# Screening crystals that contain titanium for a target density of states at the Fermi level

Which of 11 crystals that contain titanium has a density of states at the Fermi level of 0.17 states/eV per atom, within 0.02 states/eV per atom? To find out, we calculate the density of states at the Fermi level for one candidate after another with PBE+D3(BJ) in VASP 6.6.1. The table below collects the volume per atom for every candidate, taken from earlier calculations.

| candidate | structure | volume per atom (Å³) |
|---|---|---|
| TiSiS2 | Pmm2 | 16.4 |
| TiMoSe2S2 | P3m1 | 19.0 |
| TiS2 | CdI2 type | 17.9 |
| Ti2TeSe2S | P3m1 | 21.5 |
| TiSnSe2S2 | P2/m | 21.9 |
| TiCl3 | P-31m | 22.4 |
| TiPS3 | R-3 | 18.1 |
| TiSeS | C2/m | 19.3 |
| Ti2TeSe3 | P3m1 | 22.3 |
| TiWTe2S2 | P3m1 | 21.1 |
| ZrTiSe4 | P2/m | 22.3 |

Earlier results for crystals that contain titanium show that those with a larger volume per atom mostly have a higher density of states at the Fermi level, and this guides which candidate to try next.

The search begins with Ti2TeSe3, at 0.50 states/eV per atom.

That is too high, so a crystal with a smaller volume per atom is next: TiMoSe2S2, whose volume per atom is 19.0 Å³. It gives 0.20 states/eV per atom.

From a straight line through the previous two points, the target should correspond to a volume per atom near 18.7 Å³. TiPS3, with 18.1 Å³, is the closest candidate left and comes out at 0.58 states/eV per atom.

Contrary to the rule of thumb, TiPS3 takes us further from the target, which shows that the volume per atom alone does not decide the outcome. We carry on from here. Because the result is too high, we choose TiSiS2 next, whose volume per atom of 16.4 Å³ is smaller. Its value is 0.18 states/eV per atom.

This is the crystal we were looking for, so the search ends here, after four runs.